The aim is to find the strain along [11-20] under uniaxial stress giving Li3Bi (P6_3/mmc) a volume per atom of 20.525 Å³, accurate to 0.020 Å³. Each run is a PBEsol calculation in VASP 6.6.1. We can run calculations at 0, +0.8, +1.6 and +2.4 % and at no other settings.

We start at +1.6 %, which gives 20.775 Å³. The value so far is too high. Since stretching a crystal usually gives it more volume, the next run moves to 0 %, which gives 20.519 Å³. The result lies within the tolerance, which ends the search after two runs. Interpolated between the runs, the setting for exactly 20.525 Å³ is about +0.038 %.